# Finding the strain along [11-20] under uniaxial stress that gives Cs2CrAgCl6 (P-3m1) a target transverse strain

The task was to determine at which strain along [11-20] under uniaxial stress Cs2CrAgCl6 (P-3m1) has a transverse strain of −0.39 % to within 0.04 %. I answered it with PBE runs in VASP 6.6.1. Only the settings -2, -1, +1 and +2 % are open to me for calculations.

The first run, at +1 %, gave −0.18 %.

The value so far is too high. Since a crystal that is stretched in one direction usually shrinks across it, I moved to +2 %, which gave −0.37 %.

The result lies within the tolerance of the target, so no further runs are needed.